Which of 10 crystals that contain silicon has a mean nearest-neighbour distance of 2.4845 Å, within 0.0300 Å? You calculate the mean nearest-neighbour distance for one candidate at a time with MACE-MPA-0 in MACE 0.3.16. You start from the known mean atomic masses of the candidates, listed below.

```
candidate,structure,mean atomic mass (u)
TiTaZnSi,Fmmm,80.57
Co8Si7Ge,Cm,46.29
Si2Sn,P3m1,58.29
SiSn3O8,P-4m2,42.68
ZrNbSiGe,Pmm2,71.21
Zr3HfSi4,Pm,70.56
SiGe3O8,R-3,31.16
Zr3CoRuWSi3,Pm,77.97
Si5Ge4C,R3m,44.30
CeCo2SiGe,I4mm,71.74
```

Among crystals that contain silicon, those with a higher mean atomic mass mostly have a larger mean nearest-neighbour distance in earlier results, and this guides our choice.

The first candidate is Si5Ge4C, and its mean nearest-neighbour distance comes out as 2.2641 Å.

Too low, so you choose Si2Sn, whose mean atomic mass is higher at 58.29 u. The calculation gives 2.4894 Å.

The value is close enough to 2.4845 Å, so this crystal is the answer.